Calculations with PBE, carried out in VASP, are used to find the strain along [110] under uniaxial stress that brings the mean nearest-neighbour distance of CdPbF4 (P4/mmm) to 2.4502 Å, within 0.0009 Å. The data cover the settings -1.5, 0, +1.5 and +3 % and no others.

The first run, at 0 %, gives 2.4435 Å. The value so far is too low. Since stretching a crystal usually moves its atoms apart, the next setting is +3 %, on the side this points to. It gives 2.4565 Å.

On a straight line through the previous two results the target falls at about +1.5 %. Running at +1.5 %, the nearest setting, gives 2.4498 Å. With that, the result lies within the tolerance, and the search stops after three runs.